Searching crystals of three elements for a chosen minimum direct gap

The task is to find, among 15 crystals of three elements, one with a minimum direct gap of 2.9 eV, give or take 0.2 eV. Each candidate is calculated in turn with HSE06@PBE in GPAW. The crystal structures were relaxed beforehand with PBEsol.

Each candidate comes with a known mean atomic mass:

| candidate | structure | mean atomic mass (u) |
|---|---|---|
| YPtSb | half-Heusler | 135.25 |
| RbBiS2 | R-3m | 89.64 |
| LiIO3 | P6_3 | 36.37 |
| SiGe6O8 | P6_3mc | 39.46 |
| YAlSe3 | R32 | 70.56 |
| K4SnS4 | P-43m | 44.82 |
| Al2BSb3 | I-4m2 | 71.68 |
| SrMg2N2 | P-3m1 | 32.85 |
| HfGe3O8 | Cmmm | 43.70 |
| Na2ClF | R-3m | 25.11 |
| AlIn3P4 | P3m1 | 61.92 |
| LiAlH4 | I4_1/a | 6.33 |
| Mg5ZnO6 | Cmmm | 23.57 |
| InB3N4 | P-43m | 25.41 |
| Ca3PF3 | Pm-3m | 29.74 |

In earlier results for crystals of three elements, those with a higher mean atomic mass mostly had a smaller minimum direct gap. This rule shapes which candidate comes next. First up is Ca3PF3, with a result of 3.4 eV. That is too high, so the next candidate should have a higher mean atomic mass. The choice is SiGe6O8, whose mean atomic mass is 39.46 u. It gives 3.6 eV. With SiGe6O8, the value went the wrong way. The mean atomic mass clearly does not tell the whole story. We continue. To bring the value down, we pick a crystal whose mean atomic mass is higher: AlIn3P4, at 61.92 u. The result is 1.9 eV. Following a straight line through the last two points leads to a mean atomic mass of about 48.71 u. Among the remaining crystals, K4SnS4 is closest, at 44.82 u. It yields 3.0 eV. It lies within the tolerance, so this is the crystal that was sought. The search took four runs.